Here the mean nearest-neighbour distance of Si3Ge2Sn (P3m1) should come out at 2.474 Å, within 0.002 Å. The unknown is the biaxial strain in the (10-10) plane. We search for it with GFN1-xTB runs in tblite 0.8.0. The available settings are -2.4, -1.2, 0, +1.2 and +2.4 %. No others can be run.

At 0 %, the starting point, the value is 2.463 Å. So far the value is too low. Since stretching a crystal usually moves its atoms apart, the search moves to +2.4 %. The result is 2.485 Å.

A linear estimate from the last two points puts the target near +1.2 %. We run at +1.2 %, the closest setting on offer, and get 2.475 Å. The result of 2.475 Å at +1.2 % is within tolerance. That took three runs in all.